The aim is a mean nearest-neighbour distance of 2.1759 Å for HfTaO4 (R-3m), within 0.0004 Å, by changing the strain along [0001] under uniaxial stress. Each setting was calculated with PBE, using VASP 6.6.1. Since the calculations can only be done at -1.5, -1, -0.5 and 0 %, the question really comes down to which of these settings gets closest.

At 0 %, the starting point, the result is 2.1778 Å.

The current result is too high, and stretching a crystal usually moves its atoms apart. Putting those two together, the next setting to try was -0.5 %. It gave 2.1758 Å. Since this is within the tolerance, the search is finished, with two runs in total.